The search determines the biaxial strain in the (001) plane at which the mean nearest-neighbour distance of Al4SbAs3 (P-43m) reaches 2.5118 Å to within 0.0010 Å, using PET-MAD-S 1.6 calculations in UPET. The runs are restricted to 0, +0.75, +1.5 and +2.25 %.

Initially, at 0 %, the value is 2.5024 Å. The value so far is too low. Since stretching a crystal usually moves its atoms apart, the next run uses +1.5 %, which gives 2.5143 Å.

The runs at 0 % and +1.5 % enclose the target, and +0.75 %, lying between them, gives 2.5081 Å. Between the neighbouring settings +0.75 % and +1.5 %, the result passes 2.5118 Å, but neither setting comes within the tolerance. +1.5 % comes closest, with 2.5143 Å. A linear estimate puts the target at about +1.20 %.